Using PBEsol in VASP 6.6.1, the band gap of CaS (rock salt) is calculated at several values of the pressure until it comes to 2.16 eV, within 0.01 eV. Only the following settings can be run: 0, 1, 2 and 4 GPa.

The first run, at 1 GPa, gives 2.12 eV.

This is too low, and one run does not show which way to go, so a second run is made at 0 GPa. It gives 2.16 eV. The run at 0 GPa gives 2.16 eV, close enough to 2.16 eV. The search is finished after two runs.